Strain along [110] under uniaxial stress as a route to a target volume per atom in GaIn3P4 (P-43m)

At which strain along [110] under uniaxial stress does the volume per atom of GaIn3P4 (P-43m) reach 23.94 Å³, within 0.02 Å³? Calculations with PBE+D3(BJ) in CP2K answer this. Runs could be performed at -3.6, -2.4, -1.2 and 0 % and at no other settings.

The first run, at 0 %, gives 24.37 Å³. The value so far was too high. Since stretching a crystal usually gives it more volume, the next run moved to -2.4 %, which gave 24.09 Å³. The last two runs, joined by a straight line, point to about -3.7 %. The closest available setting, -3.6 %, gives 23.94 Å³. Since this is within the tolerance of the target value, the search was complete after three runs.